### Matching a wanted formation energy within crystals that contain vanadium

Which of 11 crystals that contain vanadium has a formation energy of -0.4719 eV/atom, within 0.0700 eV/atom? I worked through them one at a time with PBEsol calculations in Quantum ESPRESSO 7.5. For each candidate, the mean nearest-neighbour distance is known from earlier calculations and is shown below.

| candidate | structure | mean nearest-neighbour distance (Å) |
|---|---|---|
| ZrVC | R3m | 2.112 |
| VCdSeO2 | P4/mmm | 2.168 |
| V2MnNiO7 | C2 | 1.774 |
| Ti2V3Ge3 | P6_3/mcm | 2.488 |
| LiVS2 | C2/m | 2.408 |
| VInGe2 | R3m | 2.572 |
| VMo4Si10 | I4/mmm | 2.567 |
| Ta2V | I4/mmm | 2.712 |
| V4Ru4N | Imm2 | 2.114 |
| ZrVN2 | P-6m2 | 2.126 |
| Na2VOsO6 | R-3 | 1.998 |

In earlier results for crystals that contain vanadium, the ones with a larger mean nearest-neighbour distance mostly had a higher formation energy, which is what I used here. First I calculated Ta2V and got 0.0276 eV/atom. Since the value is too high, the next choice is Ti2V3Ge3, whose mean nearest-neighbour distance is smaller at 2.488 Å. The result is -0.4306 eV/atom. So this crystal is the answer, after two runs.